For ZrHf3O8 (Pmm2), the pressure was sought at which the lattice parameter b equalled 7.1480 Å to within 0.0030 Å. All runs used MACE-MPA-0+D3(BJ) in MACE. Runs were restricted to 0, 2, 4 and 6 GPa.

The starting point was 0 GPa. The result was 7.1691 Å.

The last result was too high. The next setting, 4 GPa, was chosen on the side indicated by the fact that pressure usually shortens the lattice parameters. It gave 7.1310 Å.

The last two runs, joined by a straight line, indicated about 2.2 GPa. At 2 GPa, the closest available, the result was 7.1496 Å.

That value lay within the tolerance, and the search was closed.